### Which of the crystals that contain lithium has the wanted elastic constant C11

Which of 8 crystals that contain lithium has an elastic constant C11 of 71.8 GPa, within 3.0 GPa? We calculate the elastic constant C11 one candidate at a time with PBEsol in Quantum ESPRESSO.

The table lists the mean nearest-neighbour distance of each candidate from earlier calculations.

| candidate | mean nearest-neighbour distance (Å) |
|---|---|
| RbLiSe (P4/nmm) | 2.897 |
| BaLiH3 (cubic perovskite) | 2.137 |
| LiInC (half-Heusler) | 2.319 |
| LiAu (CsCl type) | 2.646 |
| Li2AgSn (F-43m) | 2.800 |
| LiIn2Ir (Heusler) | 2.787 |
| LiInSn (half-Heusler) | 2.883 |
| Li3BiO4 (I-42m) | 1.970 |

Among crystals that contain lithium, mean nearest-neighbour distance and elastic constant C11 mostly move in opposite directions: a larger mean nearest-neighbour distance tends to mean a lower elastic constant C11. This guides our choice. First candidate: LiIn2Ir, with 143.2 GPa. Above target. RbLiSe has a larger mean nearest-neighbour distance, 2.897 Å, and gives 47.2 GPa. From the last two results, a straight line gives about 2.869 Å for the mean nearest-neighbour distance. We take LiInSn (2.883 Å) and get 64.3 GPa. Too low. Next is Li2AgSn, whose mean nearest-neighbour distance is smaller, at 2.800 Å. The result is 69.9 GPa. That is the crystal we were after. The search ends.